To find a crystal among 16 films that contain strontium with an electron affinity of 2.34 eV, within 0.07 eV, the candidates were calculated one by one with PBEsol, using GPAW.

Earlier calculations had provided the band gap for every candidate. These values are given in the following table.

```
candidate,crystal structure,film,band gap (eV)
SrCaF4(101),P4/mmm,12.9 Å,6.51
BaSrPI(11-20),R3m,4.6 Å,1.39
SrZnTe2(110),–,"9 Å, Zn at the surface",0.18
CsSrBr3(001),Pnma,8.1 Å,4.17
NaSrAs(10-10),P-62m,6.7 Å,0.30
SrAgSF(100),P4/nmm,6.1 Å,0.66
SrSnO2(010),P2_1/m,8.9 Å,1.96
BaSrHf2O6(100),I-42m,8.7 Å,3.57
SrBrF(100),P4/nmm,10.4 Å,4.26
SrCd2SbP(11-20),–,"9 Å, P at the surface",0.51
BaSrHfTiO6(100),I-4,8.5 Å,2.85
Sr2PdO3(001),Immm,6.4 Å,0.23
SrCa3O4(010),C2/m,6.9 Å,2.22
BaSrTe2(110),–,"10 Å, Sr at the surface",1.57
SrZnNF(100),P4/nmm,5.5 Å,0.74
SrHBr(100),P4/nmm,8.4 Å,3.70
```

For films that contain strontium, a larger band gap had mostly coincided with a smaller electron affinity in earlier results, so candidates were selected with this in mind.

Starting with SrZnTe2(110), the electron affinity was found to be 5.54 eV. Since the result was too high, the next candidate was chosen with a larger band gap. This was SrCaF4(101) (6.51 eV), which gave 1.27 eV. A straight line through the last two results gave about 4.92 eV for the band gap at the target. The candidate left closest to this was SrBrF(100), at 4.26 eV, and it gave 1.56 eV. As the result lay below the target, BaSrHfTiO6(100) was taken next for its smaller band gap of 2.85 eV, and it gave 3.18 eV. The last two results, joined by a straight line, pointed to a band gap of about 3.58 eV. The nearest remaining candidate, BaSrHf2O6(100) with 3.57 eV, gave 2.32 eV. The search therefore ended with this crystal, which came within the tolerance of the target.